# Choosing share of Rb replaced by K to set the density of Rb4SeS4 (P-43m)

Question: what share of Rb replaced by K gives Rb4SeS4 (P-43m) a density of 2.46 g/cm³, within 0.04 g/cm³? The runs below use MACE-MPA-0 as implemented in MACE. Available settings: 0, 25, 50, 75 and 100 %. Calculations at other settings are not possible.

Run one, at 25 %: 2.64 g/cm³. This is too high. A single run does not tell me the direction, so I add a run at 0 % and get 2.83 g/cm³. A straight line through the last two runs reaches the target at about 49 %. The nearest available setting is 50 %, which gives 2.47 g/cm³. The value is close enough to 2.46 g/cm³, so I end the search after three runs.